### The entropy at 298 K across crystals that contain magnesium and how to locate a target value

Here we search 11 crystals that contain magnesium for an entropy at 298 K of 35.93 J/(K·mol of atoms) within 0.80 J/(K·mol of atoms). We run PET-OMAD-S calculations in UPET, one candidate after the other. The table below lists the mean atomic mass of each candidate, which is already known.

```
candidate	structure	mean atomic mass (u)
MgAuSb	half-Heusler	114
Mg3Sb2	C2/m	63
BaMg2Si2	I4/mmm	48
MgCdTe2	R3m	98
Mg2AgAu	P4/mmm	88
MgCdGe2O6	R3	38
MgTiSe3	R-3	62
Mg2AgRh	Heusler	65
MgZn3Te4	P-43m	91
MgZn2O3	P3m1	34
MgZn3Se4	P-43m	67
```

The search is guided by a trend seen in earlier results for crystals that contain magnesium, where a higher mean atomic mass mostly goes with a higher entropy at 298 K.

For MgZn3Te4, our first candidate, the calculation gives 40.43 J/(K·mol of atoms). That is too high, so we turn to a crystal with a lower mean atomic mass: MgZn3Se4, with 67 u. It gives 35.76 J/(K·mol of atoms). This result agrees with 35.93 J/(K·mol of atoms) within the tolerance, and the search ends with this crystal after two runs.